Goal: find the pressure at which the minimum direct gap of Rb2Se (antifluorite) reaches 2.84 eV, within 0.02 eV. We run r2SCAN calculations in GPAW. We can run the calculations only at 0, 0.5, 1 and 2 GPa.

Starting point 0 GPa. Result: 2.52 eV. At the extreme setting tried first, the value is too low, so only one direction is open. The next run takes 1 GPa and returns 2.69 eV. We fit a straight line to the last two runs, which hits the target near 1.88 GPa. The run at 2 GPa, closest to that, gives 2.83 eV. That lies close enough to 2.84 eV, and the search ends after three runs.